### Search over biaxial strain in the (110) plane for a target strain normal to the plane of ScVO4 (I4_1/amd)

For ScVO4 (I4_1/amd), the biaxial strain in the (110) plane is varied until the strain normal to the plane comes to 3.765 % within 0.400 %. Method: MACE-MPA-0, program: MACE. No settings other than -3, -1.5, +1.5 and +3 % can be run.

The first run is made at +1.5 %. Result: −1.760 %. Result so far: too low. It is known that a crystal that is stretched in a plane usually gets thinner across it. Accordingly, −3 % was run next and gave 3.587 %. The result lies within the tolerance of the target, so the search was ended after two runs.